**Which of the crystals that contain aluminium has the wanted transverse speed of sound**

The transverse speed of sound of 10 crystals that contain aluminium is not yet known. One with 4.25 km/s, within 0.09 km/s, is wanted. They are calculated one at a time with r2SCAN in the unnamed code. Earlier calculations provide the volume per atom of every candidate. The table shows them.

| candidate | volume per atom (Å³) |
|---|---|
| AlGa3In2N6 (P31m) | 12.494 |
| Al3GaO6 (R3) | 8.772 |
| Al3GaCo4 (Im-3m) | 11.310 |
| Al2AsP (P3m1) | 21.688 |
| AlCdBiTe (R3m) | 33.572 |
| AlGaIn2P4 (Pm) | 22.923 |
| Ti2NbAl5 (P4/mmm) | 15.938 |
| Al2FeRh (Heusler) | 12.395 |
| ThAl (Cmcm) | 26.886 |
| TaAlNiIr (P4mm) | 13.809 |

Among crystals that contain aluminium, those with a larger volume per atom mostly have a lower transverse speed of sound. Earlier results show this. The search uses it.

The first candidate is Al2AsP. Its transverse speed of sound comes out at 3.91 km/s. The value is too low. So the next pick is TaAlNiIr, whose volume per atom is smaller, at 13.809 Å³. It gives 2.87 km/s. The rule of thumb fails for TaAlNiIr, since the result moved away from the target. More than the volume per atom plays a role. The search goes on. With the result too low, I selected Al3GaO6, which has a smaller volume per atom of 8.772 Å³. It yielded 5.59 km/s. A straight line through the last two results puts the target at a volume per atom of about 11.253 Å³. Of the candidates left, Al3GaCo4 is closest, at 11.310 Å³. It gives 4.21 km/s. This crystal is the one sought. No further candidates need checking.